Determination of the strain along [111] under uniaxial stress at which CaSn3 (Cu3Au type) attains a specified volume per atom

Calculations with r2SCAN, carried out in VASP, were used to determine the strain along [111] under uniaxial stress at which the volume per atom of CaSn3 (Cu3Au type) equals 26.52 Å³ within 0.03 Å³. Results exist for the settings -2.4, -1.2, 0, +1.2 and +2.4 % only. Intermediate settings were not computed.

At 0 %, the initial calculation yields 26.67 Å³. As stretching a crystal usually gives it more volume, and the value obtained so far was too high, the search continued with -1.2 %. The result was 26.50 Å³. This is within the tolerance, and the search ends here. By interpolation between runs, the setting for exactly 26.52 Å³ is about -1.06 %.